Among 12 crystals of space group P2/m, a crystal with a formation energy of -0.933 eV/atom, within 0.080 eV/atom, was sought. The formation energy was calculated for one candidate at a time with PBEsol in Quantum ESPRESSO. The candidates and their mean nearest-neighbour distances, as obtained in earlier calculations, are as follows.

| candidate | mean nearest-neighbour distance (Å) |
|---|---|
| YScGaInN4 | 2.21 |
| VCuI2F | 2.40 |
| TiNbW2O8 | 1.97 |
| AlSbP2I2 | 2.59 |
| ZrHf2MoN4 | 2.21 |
| AlInCu2O4 | 1.88 |
| Mn3NiF8 | 2.05 |
| AlSbP2Cl2 | 2.38 |
| VCuBr2F | 2.29 |
| AlSbP2Br2 | 2.46 |
| TaW2Mo | 2.74 |
| HfNb7N8 | 2.17 |

The choice of candidates relied on earlier results for crystals of space group P2/m, in which the formation energy is mostly higher where the mean nearest-neighbour distance is larger.

1. Starting with AlSbP2I2, the formation energy comes out as -0.094 eV/atom.
2. The result is too high. The next candidate, VCuBr2F, has a smaller mean nearest-neighbour distance (2.29 Å) and gives -0.924 eV/atom.

VCuBr2F yields -0.924 eV/atom and thus reaches the target of -0.933 eV/atom after two runs.